**Searching among crystals of three elements for a prescribed band gap**

To identify which of 13 crystals of three elements reaches a band gap of 3.987 eV within 0.100 eV, the band gap is calculated candidate by candidate with LDA (VWN) as implemented in FLEUR. The calculations were carried out on structures that had already been relaxed with r2SCAN.

For all candidates the mean atomic mass is available beforehand, as given below.

| candidate | structure | mean atomic mass (u) |
|---|---|---|
| CaZn2O3 | P3m1 | 36.47 |
| Si3GeO8 | C2/m | 23.74 |
| Ta2RuW | Heusler | 161.70 |
| Na3LiI4 | Pm-3m | 72.94 |
| AlSbO3 | R3m | 39.35 |
| KZn9Co2 | P6/mmm | 62.12 |
| CuPN2 | I-42d | 30.63 |
| TiMoN2 | R-3m | 42.96 |
| Hf4CN3 | C2/m | 96.00 |
| NiAuSn | I4/mmm | 124.79 |
| NbGaBr6 | R-3 | 80.26 |
| InCuPd | P-6m2 | 94.93 |
| Sc2GaN3 | I4/mmm | 33.61 |

Earlier results indicate that, within crystals of three elements, the band gap mostly falls as the mean atomic mass rises: those with a higher mean atomic mass have a smaller band gap. The search was directed on this basis.

The first candidate is InCuPd, for which a band gap of 0.000 eV is obtained. The result lies below the target. Accordingly, Si3GeO8, whose mean atomic mass of 23.74 u is lower, is calculated next and gives 3.945 eV. This crystal meets the target within the tolerance and is thus the one being looked for.